The target is a transverse speed of sound of 1.7 km/s, with a tolerance of 0.1 km/s, and the candidates are 12 crystals that contain cadmium. Their transverse speed of sound is calculated individually with PBEsol in VASP. The mean nearest-neighbour distance of each candidate is known from earlier calculations and is listed in the following table.

| candidate | mean nearest-neighbour distance (Å) |
|---|---|
| Mg2Cd2HgTe5 (R3m) | 2.801 |
| CdSnS2 (P4/mmm) | 2.778 |
| Cd3HgTeSe3 (P3m1) | 2.665 |
| MgCdSeS (P3m1) | 2.522 |
| LiCdAgSiSe4 (I-4) | 2.403 |
| CdPb3Te4 (Pm-3m) | 3.170 |
| MgGa4CdO8 (F-43m) | 2.009 |
| ZnCd2S3 (I-4m2) | 2.431 |
| NaCdO2 (P4/mmm) | 2.243 |
| Zn2CdSe3 (I-4m2) | 2.481 |
| Be2Cd3TeS4 (I-4m2) | 2.343 |
| Hf2ZnCdO6 (R3) | 2.053 |

For crystals that contain cadmium, previous calculations indicate that the transverse speed of sound is mostly lower where the mean nearest-neighbour distance is larger. The candidates are selected on this basis.

Starting with CdSnS2, one obtains 2.3 km/s.

The result exceeds the target. The next candidate is therefore CdPb3Te4, whose mean nearest-neighbour distance is larger at 3.170 Å. Its result is 1.7 km/s.

The crystal sought has thereby been found, after two runs in total.